Among 10 crystals of four elements, a crystal is sought whose band gap is 2.1 eV, within 0.2 eV. Each candidate is calculated in turn with r2SCAN, using GPAW 26.7.0.

From earlier calculations, the candidates have the following values of formation energy.

```json
[
  {"candidate": "HgSn2Pb2Te5", "structure": "P4mm", "formation energy (eV/atom)": -0.15},
  {"candidate": "BaSrHf2O6", "structure": "Cmmm", "formation energy (eV/atom)": -3.62},
  {"candidate": "LaGaBi2Br3", "structure": "P4/mmm", "formation energy (eV/atom)": -0.76},
  {"candidate": "SrZrAl2O6", "structure": "I-42m", "formation energy (eV/atom)": -3.28},
  {"candidate": "SrSn2PbO6", "structure": "Fm-3m", "formation energy (eV/atom)": -2.01},
  {"candidate": "Hf2WGeO8", "structure": "P2", "formation energy (eV/atom)": -2.73},
  {"candidate": "LaY5Al2O12", "structure": "Cm", "formation energy (eV/atom)": -3.72},
  {"candidate": "TiAl3Co3Mo", "structure": "R-3m", "formation energy (eV/atom)": -0.21},
  {"candidate": "Al4In2WO12", "structure": "P1", "formation energy (eV/atom)": -2.57},
  {"candidate": "Zr2Ru3MoSi3", "structure": "Amm2", "formation energy (eV/atom)": -0.79}
]
```

The choice is guided by earlier results for crystals of four elements: in these, a higher formation energy mostly accompanies a smaller band gap.

The first candidate is BaSrHf2O6, whose band gap comes out as 4.2 eV.

Since the result is too high, SrSn2PbO6 is chosen next for its higher formation energy of −2.01 eV/atom. The result is 2.4 eV.

The value lies above the target. The next candidate has a higher formation energy: Zr2Ru3MoSi3, at −0.79 eV/atom, which gives 0.0 eV.

Status: no match. Wanted formation energy: between −2.01 eV/atom and −0.79 eV/atom, as inferred from the results so far and the search rule. Untried candidates in that range: none. Closest result: SrSn2PbO6, 2.4 eV.